For AlBPN (P-6m2), the pressure giving a band gap of 0.738 eV, within 0.006 eV, is located through PBE+D3(BJ) calculations in Quantum ESPRESSO. Only the following settings are available for runs: 0, 1, 2 and 4 GPa.

Starting at 2 GPa gives 0.706 eV.

The value is below target. To find the direction, the next run is at 4 GPa: 0.645 eV.

A linear estimate from the last two runs puts the target at about 1.0 GPa. The run at 1 GPa, the closest setting, gives 0.739 eV.

That meets the target within the tolerance. The search stops here after three runs.